To find a maximum zone-centre phonon frequency without LO shift of 420 cm⁻¹, within 7 cm⁻¹, among 8 crystals that contain indium, we evaluate the candidates one at a time with LDA in ABINIT. For every candidate, the mean atomic mass is available beforehand and appears in the table below.

| candidate | mean atomic mass (u) |
|---|---|
| GaInN2 (P-4m2) | 53 |
| LiIn2Pt (Heusler) | 108 |
| GaInAs2 (P-4m2) | 84 |
| In4SbP3 (P-43m) | 84 |
| In3As2P (I-4m2) | 88 |
| Al2InAsP2 (I-4m2) | 51 |
| GaInP2 (P-4m2) | 62 |
| GaInSb2 (P-4m2) | 107 |

For crystals that contain indium, earlier results link a higher mean atomic mass to a lower maximum zone-centre phonon frequency without LO shift in most cases, and the search relies on this link.

The search starts with GaInP2, whose maximum zone-centre phonon frequency without LO shift comes out at 343 cm⁻¹. That is too low, so the next candidate has a lower mean atomic mass: Al2InAsP2, at 51 u. It gives 424 cm⁻¹. With this result, the search has found the crystal it looks for.